I want the biaxial strain in its plane at which ZrSe3 (single layer) has an ionisation energy of 5.360 eV, to within 0.010 eV. The runs are PBEsol calculations in Quantum ESPRESSO 7.5. My calculations are restricted to -0.8, 0, +0.8 and +1.6 %, so the answer has to come from those runs.

The first setting I try is 0 %. Result: 5.196 eV. Too low, and the direction is unknown after one run. Second run at +1.6 %: 5.367 eV. Close enough to 5.360 eV. I stop the search after two runs.